For TaVN2 (P-6m2), we search for the thickness of a film with (11-20) faces at which the density of states near the Fermi level equals 0.637 states/eV per atom within 0.010 states/eV per atom. All runs use PBEsol in SIESTA. Before these calculations, PBE relaxes the crystal structures. Runs are possible at 4.3, 5.7, 7.2 and 8.6 Å, and at no other setting.

The search begins at 7.2 Å, which gives 0.677 states/eV per atom. Since the value is too high and the direction unknown, we add a run at 5.7 Å. It returns 0.738 states/eV per atom. We reverse direction and run at 8.6 Å, which gives 0.642 states/eV per atom. With this run the target 0.637 states/eV per atom is met within the tolerance. The search is complete after three runs.

The table lists every run described above, in the order in which we make them.

| thickness (Å) | DOS within 0.2 eV of the Fermi level (states/eV per atom) |
|---|---|
| 7.2 | 0.677 |
| 5.7 | 0.738 |
| 8.6 | 0.642 |